This section asks what pressure brings the mean nearest-neighbour distance of CdPbS2 (P3m1) to 2.5839 Å. A tolerance of 0.0020 Å applies, and the calculations use r2SCAN in VASP. No settings other than 0, 0.5, 1 and 2 GPa can be run.

The search begins at 0 GPa, which yields 2.6172 Å. Because pressure usually brings the atoms closer together, the search can respond to a value that is too high in a definite way. It continues with 0.5 GPa. That run gives 2.6085 Å.

A linear estimate from the last two results points to about 1.91 GPa. The closest setting that can be used is 2 GPa. It yields 2.5845 Å. The result lies within the tolerance. The setting 2 GPa gives 2.5845 Å, which meets the target of 2.5839 Å. In all, three runs were needed.

The following table summarizes every run in chronological order.

| pressure (GPa) | mean nearest-neighbour distance (Å) |
|---|---|
| 0 | 2.6172 |
| 0.5 | 2.6085 |
| 2 | 2.5845 |